We searched for the biaxial strain in the (010) plane at which TaNb2W3C5 (Cm) had an in-plane stress of 7.53 GPa, allowing a deviation of 0.90 GPa. All runs used MACE-MPA-0 in MACE. We restricted ourselves to -2, -1, +1 and +2 %, because no calculations could be carried out at any other setting.

As a starting point we chose −2 %. The result was −9.72 GPa. At this point the value was too low. We knew that more stretching needs more tensile stress, so we chose −1 % as the next setting, on the side that this pointed to. It gave −4.62 GPa. A linear estimate from the last two runs put the target near +1.4 %. We used +1 %, the closest setting we could take, and obtained 4.14 GPa. From the last two points, a straight line gave about +1.8 % for the target. The nearest available setting was +2 %. It gave 7.91 GPa. Since this was close enough to the target of 7.53 GPa, no further runs were needed.

The following table summarizes each run described above, from the first to the last.

| strain (%) | in-plane stress (GPa) |
|---|---|
| −2 | −9.72 |
| −1 | −4.62 |
| 1 | 4.14 |
| 2 | 7.91 |